The target was a band gap of 3.04 eV for ZnGeN2 (Pna2_1), within 0.02 eV, reached by varying the biaxial strain in the (001) plane. The calculations used HSE06@PBE in GPAW. All structures were taken from prior relaxations with PBE. Runs were possible only at -2, -1, 0, +1 and +2 %.

The first run, at +1 %, gave 2.93 eV. Since the result was too low and the direction was not yet known, a run at 0 % was added. It returned 3.00 eV. The last two results, joined by a straight line, pointed to about -0.6 %. The nearest setting was -1 %, which gave 3.05 eV. This was within the tolerance, and the search for 3.04 eV ended after three runs.